We look among 9 films with (110) faces for one with an ionisation energy of 6.045 eV, within 0.040 eV. The ionisation energy is calculated for one candidate at a time, with LDA in VASP 6.6.1.

The table lists the mean nearest-neighbour distance of each candidate, taken from earlier calculations.

```
candidate,crystal structure,film,mean nearest-neighbour distance (Å)
BP(110),zinc blende,9.5 Å,1.91
GaPO4(110),C222_1,14.5 Å,1.58
Mg3ZnS4(110),P4/mmm,12.7 Å,2.48
SrO(110),rock salt,9.0 Å,2.43
CdO(110),zinc blende,3.5 Å,2.06
GaN(110),zinc blende,7.9 Å,1.88
CsRb2Cl3(110),–,"8 Å, Rb at the surface",3.33
IrSbS(110),Pmn2_1,12.1 Å,2.40
AlAs(110),zinc blende,6.1 Å,2.43
```

For films with (110) faces, mean nearest-neighbour distance and ionisation energy mostly move in opposite directions in earlier results. A larger mean nearest-neighbour distance therefore suggests a lower ionisation energy.

We start with Mg3ZnS4(110). It gives 5.386 eV. Below the target, the search moves to a smaller mean nearest-neighbour distance and takes IrSbS(110) (2.40 Å). This gives 5.137 eV. IrSbS(110) breaks the rule of thumb. Its result lies further from the target. Other factors besides mean nearest-neighbour distance matter. The search continues. Since the value is too low, we try CdO(110). Its mean nearest-neighbour distance of 2.06 Å is smaller. The result is 6.073 eV. The tolerance is met. The search is complete after three runs.